**Volume per atom of ZnSiP2 (chalcopyrite) as a function of pressure, and where it meets the target**

We want to know at which pressure the volume per atom of ZnSiP2 (chalcopyrite) comes to 18.47 Å³, give or take 0.08 Å³. The calculations were done with LDA in the unnamed plane-wave code. I should say that runs are possible at -2, -1, 0, 0.9, 2.1, 4.5, 9, 15, 22.5 and 30 GPa and at nothing in between.

Starting at 0 GPa, the result was 18.27 Å³. Up to now the value is too low. It is known that pressure lowers the volume per atom. Following that, the search moves on to -1 GPa, where the result is 18.46 Å³. This result is close enough to 18.47 Å³, so no further runs are needed. The search took two runs in total.